You wanted to know at which biaxial strain in the (001) plane ZrTiSi2 (Pmc2_1) has a strain normal to the plane of -2.0 %, to within 0.2 %. I ran PBEsol in VASP 6.6.1 at several settings to find out. The setup allows runs at -2.4, -1.2, +1.2 and +2.4 %, but not at any other setting.

The run at +1.2 % came first, with -1.0 %. With the current value too high, and given that a crystal that is stretched in a plane usually gets thinner across it, the sensible next step was +2.4 %. It produced -1.9 %. Since that falls inside the tolerance, no further runs were needed. In total it took two runs.